### Locating the strain along [001] under uniaxial stress at which SiGeO4 (C222_1) reaches the wanted volume per atom

Task for SiGeO4 (C222_1): tune the strain along [001] under uniaxial stress until the volume per atom hits 15.46 Å³, within 0.02 Å³. All runs use PET-OMat-S in UPET 0.3.1. We can run the calculations only at -1, 0, +1 and +2 %.

The run at 0 % gives 15.34 Å³. The value so far is too low. Since stretching a crystal usually gives it more volume, the next run moves to +1 %, which gives 15.47 Å³. This is within the tolerance, so the search stops here. An interpolation between the runs puts an exact 15.46 Å³ near +0.92 %.